Among 15 crystals that contain tellurium, a crystal is sought whose effective electron mass is 0.359 mₑ ± 0.020 mₑ. Candidates are calculated one by one with LDA in GPAW 26.7.0. The geometries were taken from a prior relaxation with PBEsol.

The band gap of each candidate is known from earlier calculations and is listed below.

```
candidate,band gap (eV)
KLiCdTe2 (I-4m2),1.2
Mg2Zn2Te3Se (Pm),0.6
Mg2ZnCdTe4 (Cm),1.3
CsPTeH2O3 (Cm),2.5
Li8TeO3 (Pm-3m),1.7
LiAlCd2Te4 (I-42m),1.4
MgTe2 (Pa-3),0.9
ZnBeCdTe3 (P3m1),1.1
MgCdTe2 (P-4m2),1.3
Zn3CdTe4 (P3m1),0.8
KPTeH2O3 (Cm),2.8
Li2Ga2TeO3 (C2),1.8
Ga2TeS2 (I4_1md),1.9
MgZn3Hg2Te6 (Cm),0.3
MgZnCd2Te4 (Cm),0.9
```

For crystals that contain tellurium, earlier results indicate that the effective electron mass is mostly larger where the band gap is larger. The search uses this as a guide. The first run, on MgCdTe2, yields 0.109 mₑ. The value is below the target, which calls for a larger band gap. Ga2TeS2, at 1.9 eV, gives 0.362 mₑ. This is the crystal sought. The search is complete after two runs.